This section concerns the pressure needed for the change in volume per atom of RbGeI3 (cubic perovskite) to reach -7.760 %, within a tolerance of 0.400 %. I ran PBE calculations in ABINIT at successive settings. Calculations can be carried out only at the following settings: 0.5, 1, 1.5 and 2 GPa.

My first run used 1.5 GPa and gave a value of -6.785 %. The result is too high, but one point cannot show the direction of change, so I added a run at 1 GPa. This gave -4.841 %. Since the result moved away from the target, I turned to the other side and calculated at 2 GPa, finding -8.554 %. For the adjacent settings 1.5 GPa and 2 GPa, the results enclose -7.760 % but remain outside the tolerance. I found the closest agreement for 2 GPa, with -8.554 %. Linear interpolation between 1.5 GPa and 2 GPa suggests that the target corresponds to about 1.78 GPa.